This section describes a search for the strain along [1-100] under uniaxial stress that brings the median optical transition energy of SiC (P3m1) to 8.783 eV, with a tolerance of 0.009 eV. All runs use HSE06 in VASP. Only the settings -2, -1, 0, +1 and +2 % are available for runs.

The search is started at -1 %, where 8.933 eV is found. Because a single run gives no indication of how the setting should be changed to lower the value, a second run is performed at 0 %. The result is 8.889 eV. From a linear estimate based on the last two results, the target is expected near +2.4 %. The closest setting that can be used is +2 %, where 8.785 eV is obtained. The search is complete after three runs: the setting +2 % gives 8.785 eV, which meets the target of 8.783 eV.